For Mg4CdO5 (Immm), the question is which share of Mg replaced by Ca yields a formation energy of -2.3815 eV/atom within 0.0050 eV/atom. Calculations with PBEsol, carried out in Quantum ESPRESSO, provide the answer. No settings other than 0, 25, 50, 75 and 100 % were considered in the runs.

A first calculation at 75 % gives a value of -2.5646 eV/atom.
Being below the target, this result calls for a second run to fix the direction. At 100 %, the value is -2.6755 eV/atom.
From a linear estimate based on the last two runs, the target should lie near 34 %. A run at the nearest available setting, 25 %, gives -2.3971 eV/atom.
The direction was correct, though the step was not large enough. At 0 %, further on, the value is -2.3834 eV/atom.
The value falls within the tolerance, and the search stops here, having used four runs.